We look for the share of Pt replaced by Sn that brings the volume per atom of PtTe2 (CdI2 type) to 26.97 Å³ (tolerance 0.30 Å³), calculating with PBEsol in VASP. The choice is limited to 0, 25, 50, 75 and 100 %. Settings in between can't be run.

We start at 100 % and get 30.16 Å³. Too high on the first run, at the edge of the range. Only one direction is left to search. With 50 %, the result is 26.93 Å³. This meets the target, and we stop.